# Which biaxial strain in the (001) plane gives GaHO2 (Pmn2_1) the minimum direct gap we want

The target is a minimum direct gap of 5.27 eV for GaHO2 (Pmn2_1), within 0.03 eV. I varied the biaxial strain in the (001) plane and calculated each setting with HSE06@PBE in GPAW. Before these calculations, the structures were relaxed with r2SCAN. At the moment the only settings I can compute are -1, 0, +1 and +2 %.

At +1 %, the first result is 4.89 eV. The value is below the target. With a single run the direction is unclear, so I tried 0 %. That gives 5.09 eV.

Drawing a straight line through the last two points puts the target near −0.9 %. The nearest setting I can use is −1 %. It gives 5.29 eV. That result meets the target within the tolerance. No further runs are needed.